# Share of Fe replaced by Co required for a target volume per atom in FeNiB (Fmmm)

We want to find the share of Fe replaced by Co that brings the volume per atom of FeNiB (Fmmm) to 8.39 Å³, within 0.01 Å³. The volume per atom is calculated with PBEsol, using VASP 6.6.1. The available settings are limited to 0, 25, 50, 75 and 100 %, and no runs are possible between or beyond them.

We start at 50 %, which gives 8.50 Å³. That is above the target, but one point does not tell which way to go. A run at 75 % gives 8.46 Å³.

The last step went the right way but not far enough, so the next run is at 100 %, further on. It gives 8.39 Å³. That result is close enough to 8.39 Å³, and the search stops.